## Setting the density of GaInSe2 (R3m) by varying the biaxial strain in the (0001) plane

The task is to find the biaxial strain in the (0001) plane that brings the density of GaInSe2 (R3m) to 5.11 g/cm³, within 0.01 g/cm³. Each run is a calculation with PBE+D3(BJ) in SIESTA 5.4.2. Calculations are available only at the following settings: 0, +1, +2 and +3 %.

We begin at 0 %. The result is 5.17 g/cm³.

So far the result is too high. It is known that stretching a crystal usually lowers its density. The search therefore moves to +1 %. The value there is 5.11 g/cm³. This lies within the tolerance of the target, so the search ends.